### Locating a desired maximum zone-centre phonon frequency without LO shift among crystals that contain iron

The question here is which of 11 crystals that contain iron has a maximum zone-centre phonon frequency without LO shift of 235.7 cm⁻¹, within 10.0 cm⁻¹. I calculated the maximum zone-centre phonon frequency without LO shift for one candidate at a time with PBEsol in the unnamed plane-wave code.

Earlier calculations give the mean nearest-neighbour distance for every candidate, as shown below.

| candidate | structure | mean nearest-neighbour distance (Å) |
|---|---|---|
| V2MnFe | P4/mmm | 2.4510 |
| ThFe2 | cubic Laves | 2.7080 |
| MnFe4Co3 | Im-3m | 2.4265 |
| Fe2CoGe | F-43m | 2.4386 |
| FeP2 | Pnnm | 2.2140 |
| V2FeMo | Heusler | 2.5402 |
| RbFe2Bi2 | I4/mmm | 2.7987 |
| Al5Fe3 | P4/mmm | 2.4380 |
| Fe2PdPt5 | I4/mmm | 2.7235 |
| Ca2FePbO6 | I4/m | 2.0075 |
| Fe6Ge2C | P-62m | 2.2324 |

For crystals that contain iron, earlier results indicate that the maximum zone-centre phonon frequency without LO shift is mostly lower where the mean nearest-neighbour distance is larger. I chose the candidates accordingly.

A first calculation for Al5Fe3 gave 440.9 cm⁻¹. To bring the value down, I chose RbFe2Bi2, whose mean nearest-neighbour distance is larger at 2.7987 Å. Its result was 236.0 cm⁻¹. With this result inside the tolerance, this crystal is the one sought, found after two runs.